To find the pressure that brings the density of CoW5 (Cmmm) to 18.528 g/cm³ (within 0.020 g/cm³), I ran a series of PBEsol calculations with VASP. The settings available are 0, 2.5, 5 and 7.5 GPa. No other values can be run.

Starting at 0 GPa, the run gives 18.098 g/cm³. At this point the result is too low. The physics helps here: pressure raises the density. So 5 GPa is the sensible next step, and it returns 18.393 g/cm³. From the last two results, a straight line hits the target at roughly 7.3 GPa. The nearest setting, 7.5 GPa, gives 18.534 g/cm³. That is within the tolerance, so the search stops here.